## Screening films that contain platinum by density of states near the Fermi level

Here we search 11 films that contain platinum for a density of states near the Fermi level of 1.114 states/eV per atom, to within 0.030 states/eV per atom. Each candidate is calculated in turn with PBE, using CP2K. Each candidate's mean nearest-neighbour distance is available from earlier work, summarised here:

```
candidate      crystal structure                     film  mean nearest-neighbour distance (Å)
PtIrSi2(010)              P2_1/m                    5.3 Å                                2.373
NiPtW(010)                  Imm2                    5.6 Å                                2.600
TiAl3Pt(001)                   –  10 Å, Pt at the surface                                2.618
ZrPtSi2(010)              Pmn2_1                   11.5 Å                                2.524
PtSi(001)                   Pnma                    6.0 Å                                2.426
Al4CuPt(101)              P4/mmm                   10.1 Å                                2.497
AlNiPtAs(100)             Pmn2_1                    3.7 Å                                2.438
NbPt2(001)                  Immm                    8.5 Å                                2.801
Sc2ZnPt(110)             Heusler                    4.6 Å                                2.673
PdPtGe2(010)              Pmn2_1                   11.4 Å                                2.528
Pt2Si(100)                I4/mmm                    6.0 Å                                2.446
```

The choice is guided by a trend seen earlier for films that contain platinum: those with a larger mean nearest-neighbour distance tend to have a higher density of states near the Fermi level. The search opens with TiAl3Pt(001), and the result is 0.753 states/eV per atom. The result is below the target. Moving to a larger mean nearest-neighbour distance, we try Sc2ZnPt(110) (2.673 Å), which gives 1.120 states/eV per atom. That is a match, which ends the search after two runs.